Search over biaxial strain in its plane for a target band gap in GeBi2Te4 (single layer)

For GeBi2Te4 (single layer), the goal is a band gap of 0.762 eV within 0.010 eV, and the biaxial strain in its plane that gives it is sought through HSEsol calculations in VASP. Before these calculations, all structures were relaxed with PBEsol. The available settings were limited to -1, 0, +1 and +2 %.

The first run, at +2 %, gives 0.528 eV. Starting at the edge of the range produced a result that was too low. The search therefore continues on the one remaining side with 0 %, for which the calculation gives 0.712 eV. The last two runs, joined by a straight line, point to about −0.5 %. The run is made at −1 %, the nearest available setting, with a result of 0.759 eV. This is within the tolerance, and the search ends after three runs.